Which of these 11 crystals that contain tungsten has a Young's modulus of 383 GPa, within 8 GPa? To find out, we calculate the Young's modulus candidate by candidate, with PET-OMAD-S in UPET. The table below summarizes the formation energy of each candidate, taken from earlier calculations.

| candidate | formation energy (eV/atom) |
|---|---|
| VWSi4 (P4/mmm) | -0.4940 |
| WMo3 (Fm-3m) | -0.0029 |
| NbWMo2 (F-43m) | -0.0554 |
| HfWSi (Ima2) | -0.4845 |
| Ta4WC5 (I4/m) | -0.5081 |
| HfTaWN3 (P3m1) | -0.9789 |
| TaWGe2 (R-3m) | 0.4157 |
| NbW2CN2 (P3m1) | -0.5740 |
| Ta5WC6 (Cmmm) | -0.5353 |
| Al2W5Mo (P-4m2) | -0.0703 |
| TiCuRuW (P4mm) | -0.0837 |

To choose among the candidates, we use a trend seen in earlier results for crystals that contain tungsten: those with a higher formation energy mostly show a lower Young's modulus.

The calculation for TiCuRuW comes first and gives 202 GPa.

That lies below the target, so we look for a lower formation energy. The choice is NbW2CN2, whose formation energy is -0.5740 eV/atom, and the result is 452 GPa.

The last two results give a linear estimate. The target should lie at a formation energy of about -0.4387 eV/atom. Among those left, HfWSi is closest at -0.4845 eV/atom. It yields 239 GPa.

A linear estimate gives a formation energy of about -0.5450 eV/atom. Among the remaining candidates, Ta5WC6 comes closest at -0.5353 eV/atom. It gives 392 GPa.

This is too high, so we turn to a crystal with a higher formation energy: Ta4WC5, whose formation energy is -0.5081 eV/atom. It gives 385 GPa.

This is close enough to the target, so we have found the crystal in question.